A net spin moment per atom of 1.52 μB is wanted, within 0.05 μB. The candidates are 13 films that contain iron. Each is calculated in turn, with r2SCAN in the unnamed code. A separate method, PBEsol, was used earlier to relax the structures. For each candidate, density of states near the Fermi level has already been calculated. The results are given in the table.

| candidate | crystal structure | film | DOS within 0.2 eV of the Fermi level (states/eV per atom) |
|---|---|---|---|
| FeCo5(11-20) | P-6m2 | 7.4 Å | 0.72 |
| FeCo2(11-20) | P-6m2 | 3.7 Å | 0.70 |
| Fe2Co4Ni(100) | – | 10 Å, Co at the surface | 0.79 |
| Fe3Pt(111) | – | 8 Å, Pt at the surface | 1.10 |
| FeCo2Pt(110) | Pmmm | 8.4 Å | 0.81 |
| FeNiB(010) | Ima2 | 5.0 Å | 0.56 |
| FeNi(101) | – | 10 Å, Fe at the surface | 0.68 |
| Fe2Si(001) | I4/mmm | 4.4 Å | 0.68 |
| Fe2CoNiB2(110) | Fmm2 | 5.3 Å | 0.53 |
| FeCo2Ni3(110) | P4mm | 3.5 Å | 0.96 |
| Fe5CoNi2(010) | Cmm2 | 9.6 Å | 0.70 |
| Fe3Sn(0001) | P6_3/mmc | 8.5 Å | 0.81 |
| Fe3Ge2(11-20) | P-6m2 | 3.9 Å | 0.65 |

The choice is guided by earlier results for films that contain iron. In these, a higher density of states near the Fermi level mostly went with a larger net spin moment per atom.

First, Fe5CoNi2(010) is calculated. The result is 2.15 μB. The result is too high. A lower density of states near the Fermi level is therefore sought. FeNiB(010) is chosen (0.56 states/eV per atom), and it gives 0.93 μB. From a straight line through the last two results, about 0.63 states/eV per atom is expected for the density of states near the Fermi level. Fe3Ge2(11-20) is nearest among those left, with 0.65 states/eV per atom. It gives 1.50 μB. The target of 1.52 μB is met by this crystal. The search stops here.